Which of 8 crystals that contain molybdenum has a refractive index of 2.461, within 0.020? To find out, we calculate the refractive index with PBEsol in the unnamed code, one candidate at a time. Earlier calculations already give the minimum direct gap of each candidate, as listed below.

```
candidate  structure  minimum direct gap (eV)
Nb2MoO8         Cmm2                    1.743
Ta2MoO8         Cmm2                    1.622
ZnMoO4        I4_1/a                    1.794
Na2MoO4       spinel                    4.468
MgMoO4        I4_1/a                    2.392
MoPb2O5         C2/m                    2.912
Ba2ZnMoO6      Fm-3m                    2.403
LiGaMo2O8        P-1                    3.446
```

Earlier results for crystals that contain molybdenum offer a useful guide: those with a larger minimum direct gap mostly have a lower refractive index. The search begins with ZnMoO4, giving 2.364. That falls short of the target, which points to a smaller minimum direct gap. The choice is Ta2MoO8, with a minimum direct gap of 1.622 eV, and it comes out at 2.479. That matches the target of 2.461, so this crystal is the one the search was after.